For Ni3PdSi3Ge (Pm), the aim is a lattice parameter c of 5.827 Å, within 0.007 Å, by adjusting the pressure. Each run is calculated with PET-OMat-S in UPET. No settings other than 0, 4, 8, 12 and 16 GPa were accessible to the calculations.

At 0 GPa, the first run yields 5.871 Å. Since pressure usually shortens the lattice parameters and the present value is too high, 8 GPa is the natural next setting. It yields 5.784 Å. A linear estimate from the last two runs puts the target near 4.0 GPa. The closest setting available is 4 GPa, which gives 5.823 Å. With this value inside the tolerance, no further runs are needed.